The question here is which of 12 crystals of space group F-43m has a mean nearest-neighbour distance of 2.414 Å, within 0.030 Å. The mean nearest-neighbour distance is calculated one candidate at a time with PET-OMAD-S in UPET.

The following table gives the mean atomic mass of all candidates, which is known beforehand.

| candidate | mean atomic mass (u) |
|---|---|
| LiIn2Ge | 77 |
| Zn2SeS | 60 |
| MgIn4CdS8 | 61 |
| MgZnAgSn | 79 |
| TaNbW2 | 160 |
| RbKTiCl6 | 43 |
| ZnTeO4 | 43 |
| LiGaInPt | 97 |
| Al2AsP | 40 |
| TaAlAgRu | 104 |
| KLaZrNbO6 | 46 |
| AlAgRuW | 105 |

The choice of candidates was guided by a trend seen in earlier results for crystals of space group F-43m: those with a higher mean atomic mass mostly have a larger mean nearest-neighbour distance. TaAlAgRu is calculated first, with a result of 2.715 Å. This is too high, so the next candidate has a lower mean atomic mass: LiIn2Ge, with 77 u. It gives 3.029 Å. Here the rule of thumb fails, because the result for LiIn2Ge moved away from the target. The mean atomic mass alone does not decide the outcome, so the search continues. Since the result is above the target, a crystal with a lower mean atomic mass is chosen next. This is Al2AsP, whose mean atomic mass is 40 u, and it gives 2.396 Å. With this value inside the tolerance, this crystal is the one that was looked for.